Determination of the pressure at which MgH2O2 (P-3m1) attains a target volume per atom

Calculations with r2SCAN+D4 in VASP were used to find the pressure that brings the volume per atom of MgH2O2 (P-3m1) to 7.177 Å³ within 0.030 Å³. Calculations are available only at 0, 1.5, 3 and 6 GPa.

The first run, at 0 GPa, gives 7.778 Å³. The result is too high. The side of the next step is fixed by the fact that pressure lowers the volume per atom, and the run at 1.5 GPa gave 7.587 Å³. From a straight line through the previous two runs, the target is expected at about 4.7 GPa. The next run was therefore made at 6 GPa and gives 7.175 Å³. This meets the target within the tolerance, so the search terminates.